## The electron affinity of films with (001) faces and the search for a target value

This section describes a search among 10 films with (001) faces for an electron affinity of 3.9 eV, allowing 0.1 eV. Candidates are calculated one at a time with RPBE in SIESTA. Before these calculations, the structures were relaxed with a different method, PBEsol.

For each candidate, the band gap is already known from earlier calculations, and we list it below.

```
candidate,crystal structure,film,band gap (eV)
KBrO4(001),I4_1/a,9.8 Å,3.283
HfO2(001),rutile,11.2 Å,3.645
LiAlO2(001),P4_12_12,14.1 Å,4.056
Mg4ZnO5(001),Immm,14.9 Å,2.011
ZrHfO4(001),P2/c,10.6 Å,3.320
ZrO2(001),P2_1/c,5.2 Å,3.976
Ta3N5(001),Cmcm,10.2 Å,1.200
Si3Ge2(001),C2/m,"10.6 Å, H-capped",1.331
Al4SiO8(001),C2/m,7.4 Å,2.506
GeSnO4(001),P2_1/c,9.8 Å,0.861
```

Earlier results for films with (001) faces show that those with a larger band gap mostly have a smaller electron affinity. We use this to guide the choice among the candidates. Our first calculation is for GeSnO4(001), and the result is 6.4 eV. Since the value is too high, we choose KBrO4(001), which has a larger band gap of 3.283 eV. The calculation yields 3.9 eV. This is close enough to the target of 3.9 eV, so this is the crystal we set out to find.